## Finding the strain along [0001] under uniaxial stress that gives Si2Ge5Sn3 (R3m) a chosen mean nearest-neighbour distance

This example asks at which strain along [0001] under uniaxial stress the mean nearest-neighbour distance of Si2Ge5Sn3 (R3m) equals 2.5372 Å, to within 0.0008 Å. We answer it by calculations in VASP with PBE. Calculations are available only at the following settings: -0.8, 0, +0.8 and +1.6 %.

We start at 0 % and obtain 2.5421 Å. The value so far is too high. Since stretching a crystal usually moves its atoms apart, the next setting should lie on the side this indicates, so we try −0.8 %. It gives 2.5367 Å. The result lies within the tolerance, so no further runs are needed. Interpolated between the runs, the value would equal 2.5372 Å at about −0.726 %.